Among 11 crystals of space group P-6m2 that contain silver, the one with a density of states near the Fermi level of 0.196 states/eV per atom, within 0.040 states/eV per atom, was sought. The density of states near the Fermi level was calculated for one candidate at a time at the r2SCAN level with the unnamed code.

For each candidate, the mean nearest-neighbour distance obtained in earlier calculations is summarized in the table below.

| candidate | mean nearest-neighbour distance (Å) |
|---|---|
| Y6MgAg | 3.3623 |
| Al3Ag | 2.8277 |
| Al2CuAg | 2.6204 |
| Ag2AuSn | 2.9097 |
| Cu3Ag3Sn2 | 2.7902 |
| Ag3Ir | 2.7844 |
| TiAgPt2 | 2.7163 |
| Y6ZnAg | 3.2597 |
| MgAg7 | 2.9052 |
| LiY6Ag | 3.3400 |
| AgAu2Sn | 2.7965 |

The choice of the next candidate was based on earlier results for crystals of space group P-6m2 that contain silver, according to which a larger mean nearest-neighbour distance is mostly accompanied by a higher density of states near the Fermi level.

The calculation for AgAu2Sn, chosen as the first candidate, yielded 0.452 states/eV per atom. A crystal with a smaller mean nearest-neighbour distance was required, since the result was too high. For TiAgPt2, with 2.7163 Å, the calculation yielded 0.750 states/eV per atom. The result for TiAgPt2 moved away from the target, contrary to the rule of thumb, which indicates that the mean nearest-neighbour distance is not the only factor. The search was nevertheless continued. Since the value exceeded the target, Al2CuAg, with a smaller mean nearest-neighbour distance of 2.6204 Å, was calculated next, yielding 0.223 states/eV per atom. With this value, the crystal sought was found, and no further candidates were examined.